This search concerned the pressure needed for PtIrRuMo3 (Amm2) to reach a density of 15.506 g/cm³, within 0.040 g/cm³. The density was calculated with PET-OMAD-S, using UPET. Runs could be performed only at 0, 4, 8, 12 and 16 GPa.

Starting at 0 GPa, the first result was 14.688 g/cm³. The result up to this point had been too low. As pressure raises the density, 4 GPa lay on the side that should correct this, and it gave 14.912 g/cm³. A linear estimate from the last two runs put the target at about 14.6 GPa, so the next run was made at the nearest available setting, 16 GPa. It gave 15.515 g/cm³. This met the target within the tolerance, which concluded the search.